We sought, among 11 crystals of space group P-4m2 that contain tellurium, a crystal with a minimum optical phonon frequency of 70.6 cm⁻¹, within 2.0 cm⁻¹. The minimum optical phonon frequency was calculated for one candidate at a time with PBEsol in Quantum ESPRESSO 7.5. The table below lists the candidates together with their mean atomic mass, which is known in advance.

| candidate | mean atomic mass (u) |
|---|---|
| Zn2TeS | 73 |
| HgCdTe2 | 142 |
| Hg2TeS | 140 |
| Mn2TeSe | 79 |
| ZnBeTe2 | 82 |
| Cd2TeSe | 108 |
| ZnCd2HgTe4 | 125 |
| Hg4TeS3 | 128 |
| AlAgTe2 | 98 |
| Cd2TeS | 96 |
| Mg2TeS | 52 |

The choice of the next candidate draws on earlier results for crystals of space group P-4m2 that contain tellurium, in which a higher mean atomic mass was mostly accompanied by a lower minimum optical phonon frequency. We began with HgCdTe2, obtaining a minimum optical phonon frequency of 24.3 cm⁻¹. Since the result is too low, a candidate with a lower mean atomic mass was selected, namely ZnBeTe2 (82 u), which gives 71.7 cm⁻¹. The search thus ends with this crystal, whose value agrees with the target of 70.6 cm⁻¹ within the tolerance.